The question is which of 15 films with (100) faces that contain oxygen has an ionisation energy of 8.835 eV, within 0.100 eV. Candidates were calculated one after another with LDA using Quantum ESPRESSO. Relaxation of the crystal structures had been carried out with PBEsol before these calculations. Values of the band gap, obtained in earlier calculations, are available for all candidates and are listed below.

| candidate | crystal structure | film | band gap (eV) |
|---|---|---|---|
| Nb2O5(100) | C2/m | 19.3 Å | 1.27 |
| HfO2(100) | – | 12 Å, O at the surface | 3.96 |
| K2HgO2(100) | I4/mmm | 7.8 Å | 1.43 |
| SiO2(100) | rutile | 10.5 Å | 4.53 |
| YTaO4(100) | P2_1 | 15.3 Å | 2.82 |
| ZrO2(100) | P4_2/mnm | 9.7 Å | 3.95 |
| Hf5Se2O8(100) | – | 12 Å, Se at the surface | 0.24 |
| GaInO3(100) | C2/m | 12.7 Å | 1.76 |
| Hf5S2O8(100) | – | 12 Å, S at the surface | 1.38 |
| SrTiO3(100) | I4/mcm | 11.0 Å | 2.51 |
| Zr3S2O4(100) | – | 8 Å, S at the surface | 1.25 |
| RuPbO4(100) | P-42_1m | 4.7 Å | 0.24 |
| SiGeO4(100) | P-42_1m | 8.6 Å | 2.94 |
| Zr3Se2O4(100) | – | 8 Å, Se at the surface | 1.77 |
| ZrHfO4(100) | Pmmn | 7.1 Å | 3.48 |

Among films with (100) faces that contain oxygen, a larger band gap has been found in earlier results to go mostly with a higher ionisation energy, and the choice of candidates was guided accordingly.

1. First, Hf5Se2O8(100) was calculated, yielding an ionisation energy of 5.481 eV.
2. A crystal with a larger band gap was needed after this low value, and ZrHfO4(100), at 3.48 eV, was calculated, giving 6.152 eV.
3. As the value fell short of the target, HfO2(100), whose band gap is larger at 3.96 eV, was calculated next and gave 7.969 eV.
4. This result is too low, so a candidate with a larger band gap was taken next: SiO2(100), with a band gap of 4.53 eV. It gave 8.892 eV.

Since the result corresponds to the target of 8.835 eV, this crystal was taken as the one sought.